This section seeks the pressure that brings the lattice parameter c of TaNi2 (I4/mmm) to 7.79 Å within 0.01 Å, using a series of PBEsol calculations in VASP 6.6.1. The set of settings at which calculations were possible is limited to 0, 5, 10 and 15 GPa.

The search begins at 10 GPa, where the value obtained is 7.71 Å.
The search has so far produced a value that is too low. As pressure usually shortens the lattice parameters, the next run is made at 0 GPa, which returns 7.79 Å.
With this result inside the tolerance, the search is complete after two runs.